Search among crystals of space group R3c for a given longitudinal speed of sound

Task: find, among 14 crystals of space group R3c, a crystal whose longitudinal speed of sound is 6.553 km/s (tolerance 0.200 km/s). Method: PET-OMAD-S, program: UPET 0.3.1, one candidate per run.

The following table lists the volume per atom of each candidate, known from earlier calculations.

\begin{tabular}{lr}
\hline
candidate & volume per atom (Å³) \\
\hline
InBiS3 & 24.415 \\
AlGaS3 & 17.523 \\
AlGaO3 & 9.115 \\
Na3SbS3 & 22.475 \\
LiNbO3 & 10.517 \\
LiTaO3 & 10.492 \\
LiOsO3 & 9.655 \\
AlInO3 & 10.217 \\
LiSbS3 & 19.881 \\
K3SbS3 & 28.856 \\
NaNbO3 & 11.983 \\
In3SbS3 & 24.541 \\
AlBiO3 & 11.021 \\
ScAlO3 & 9.751 \\
\hline
\end{tabular}

Among crystals of space group R3c, a larger volume per atom has mostly gone with a lower longitudinal speed of sound in earlier results. The search uses this as a guide.

The search begins with K3SbS3, which gives 3.313 km/s.

Too low. Next is a crystal with a smaller volume per atom, namely AlGaS3 (17.523 Å³), which gives 6.427 km/s.

This crystal meets the target 6.553 km/s within the tolerance, so it is the one sought. The search ends after two runs.